Finding the thickness of a hydrogen-capped film with (10-10) faces at which SiGe2Sn (P6_3mc) has a desired minimum direct gap

This study addressed the thickness of a hydrogen-capped film with (10-10) faces required for a minimum direct gap of 0.395 eV in SiGe2Sn (P6_3mc), within 0.040 eV. The minimum direct gap was calculated with PBEsol using GPAW. Only the settings 3.6, 7.1, 10.7 and 14.3 Å were available for the calculations.

We started at 14.3 Å and obtained 0.289 eV.

With the first result too low at an end of the available range, all remaining candidates lay on a single side. 10.7 Å was tried next and gave 0.393 eV. With this value within the tolerance, the search ended.